Target: minimum direct gap of AlN (P6_3/mmc) equal to 3.51 eV ± 0.02 eV, varying the thickness of a film with (0001) faces. Method: LDA, run in ABINIT 10.8.3. Before the calculations reported here, each structure was relaxed using PBE. Calculations are available only at the following settings: 6.3, 8.4, 10.5 and 12.6 Å.

Starting at 8.4 Å, the result is 3.67 eV. This is too high. A single run does not show the direction of change, so a second run is made at 6.3 Å, giving 3.83 eV. The last step having gone the wrong way, the next run is placed on the other side, at 10.5 Å, where the result is 3.51 eV. With this result the target of 3.51 eV is reached within the tolerance, and the search stops.